### Which of the films with (110) faces reaches the wanted ionisation energy

Among 8 films with (110) faces, one with an ionisation energy of 7.765 eV (tolerance 0.090 eV) is wanted. Candidates are calculated singly with r2SCAN in GPAW. The crystal structures were relaxed beforehand with PBEsol.

Known values of band gap from earlier calculations are collected here for all candidates.

| candidate | crystal structure | film | band gap (eV) |
|---|---|---|---|
| AgGaS2(110) | I-42d | 10.0 Å | 2.1 |
| GaP(110) | zinc blende | 5.8 Å | 0.6 |
| BiVO4(110) | I4_1/amd | 10.3 Å | 2.8 |
| HgS(110) | zinc blende | 10.4 Å | 0.8 |
| InP(110) | zinc blende | 14.5 Å | 1.4 |
| InCuSe2(110) | I-42d | 12.2 Å | 0.7 |
| LuNbO4(110) | I4_1/amd | 7.6 Å | 4.1 |
| LiAlH4(110) | P-43m | 5.7 Å | 5.1 |

The choice of candidate follows a trend seen in earlier results for films with (110) faces: a larger band gap mostly comes with a higher ionisation energy. The first candidate is AgGaS2(110), with an ionisation energy of 6.175 eV. The result is below the target. We move to a larger band gap and try LuNbO4(110) (4.1 eV), which gives 7.725 eV. This crystal meets the target of 7.765 eV within tolerance, so the search stops.